The task: find the biaxial strain in the (0001) plane at which LaGa2Pt3 (P6/mmm) has a density of 12.828 g/cm³, within 0.020 g/cm³. We use PBEsol in VASP for each run. Keep the available settings in mind. They are 0, +1, +2 and +3 %, and nothing in between.

The first try is at 0 %, and it gives 13.312 g/cm³.
With the value too high, we look to what we know: stretching a crystal usually lowers its density. This points to +2 %, which gives 12.974 g/cm³.
A straight line through the last two points meets the target at roughly +2.9 %. So we try +3 % next. The result is 12.815 g/cm³.
This is close enough to the target of 12.828 g/cm³, and we stop after three runs.